# CrSiTe3 (single layer): finding the share of Te replaced by S that gives a chosen mean nearest-neighbour distance

For CrSiTe3 (single layer), the mean nearest-neighbour distance depends on the share of Te replaced by S. Runs with PBE in Quantum ESPRESSO are used to find where it equals 2.2375 Å, within 0.0060 Å. The settings open to calculation are 0, 16.7, 66.7, 83.3 and 100 %.

The search starts at 83.3 %, where the value is 2.2545 Å. The value exceeds the target. To learn the direction, we try 66.7 %, which gives 2.2949 Å.

That step took the result in the wrong direction. At 100 %, on the opposite side, the value is 2.2226 Å. No available setting meets the target of 2.2375 Å. The two neighbouring settings 83.3 % and 100 % give results on either side of it. Both miss the tolerance. The nearest result is that of 100 %, which gives 2.2226 Å. Linear interpolation places the target at about 92 %.